## Searching crystals of three elements for a wanted minimum direct gap

To find a minimum direct gap of 2.1 eV within 0.3 eV among 14 crystals of three elements, we calculated the candidates one at a time with HSE06@PBE in GPAW 26.7.0. For the structures, we relied on a prior relaxation with PBEsol. We already have the mean atomic mass for all candidates, as shown here:

```
candidate                  mean atomic mass (u)
Sr2HfO4 (I4/mmm)                          59.68
Cs3RbF4 (Im-3m)                           70.02
LiMgF3 (cubic perovskite)                 17.65
Al5As4P (I-4)                             46.56
CaSO4 (P6_222)                            22.69
Mg3CdO4 (Cm)                              31.17
BaSiN2 (Cmce)                             48.36
BiSI (Pnma)                              122.65
HfSnO4 (Pnc2)                             60.20
NaMgF3 (Pnma)                             20.86
CaZn2O3 (P3m1)                            36.47
Zn3CdTe4 (P6_3mc)                        102.37
Ga4AsP3 (P-43m)                           55.84
Al2BN3 (P3m1)                             17.80
```

Among crystals of three elements, a higher mean atomic mass has mostly gone with a smaller minimum direct gap in earlier results, and the search uses that as a guide.

1. A first calculation for Al2BN3 gives a minimum direct gap of 5.4 eV.
2. That is too high, so next comes a crystal with a higher mean atomic mass: Sr2HfO4, at 59.68 u. It gives 5.7 eV.
3. The rule of thumb fails for Sr2HfO4, whose result is further from the target. So the mean atomic mass alone isn't enough, and the search continues. Since that is too high, we pick Zn3CdTe4, whose mean atomic mass is higher at 102.37 u. Its result is 2.0 eV.

This is the crystal the search was after, found after three runs.